Using PBE+D3(BJ) in VASP, we look for the strain along [1-100] under uniaxial stress that brings the maximum zone-centre phonon frequency without LO shift of HfS2 (CdI2 type) to 333.1 cm⁻¹, within 0.5 cm⁻¹. Keep in mind, though, that runs are possible at -2, -1, 0, +1 and +2 % and nowhere in between.

We start at +2 %, which gives 328.7 cm⁻¹.
An extreme setting was tried first, and its value is too low. The search therefore moves to the remaining side, starting with +1 %, which yields 331.0 cm⁻¹.
The linear estimate from the last two runs is about +0.1 %. We take 0 %, as close as we can get, which gives 333.3 cm⁻¹.
That does it: at 0 % we get 333.3 cm⁻¹, which meets the target of 333.1 cm⁻¹, after three runs.